At which pressure does the minimum direct gap of Ba2SrO3 (P-3m1) equal 2.39 eV, within 0.01 eV? PW91 calculations in GPAW are used to answer this. Runs are available at 0, 1, 2, 3 and 4 GPa and at no intermediate or further settings.

The run at 0 GPa is the first and gives 2.47 eV. With the first run at the edge of the range giving too high a value, the search could only move in one direction. 1 GPa was therefore used next and gave 2.43 eV. The straight line through the two most recent results crosses the target at about 2.0 GPa. At 2 GPa, the nearest setting available, the result is 2.40 eV. Since this is close enough to 2.39 eV, the search is complete.